# The share of Ba replaced by Sr at which Ba2H3Se6N (P-62m) reaches a given lattice parameter a

Let us ask at what share of Ba replaced by Sr the lattice parameter a of Ba2H3Se6N (P-62m) equals 8.67 Å, allowing a tolerance of 0.01 Å. The answer comes from calculations with PBE, made in the unnamed plane-wave code. Only a discrete set of settings can be examined here, namely 0, 25, 50, 75 and 100 %.

At 75 %, the starting point, the result is 8.47 Å. The value is too low. Since one run alone does not show which way to go, we make a second at 50 %, which gives 8.54 Å. By a linear estimate from the two latest runs the target lies at about 4 %, so the next run is made at 0 %, the nearest setting available. It gives 8.67 Å. This lies within the tolerance of the target, so the search ends after three runs.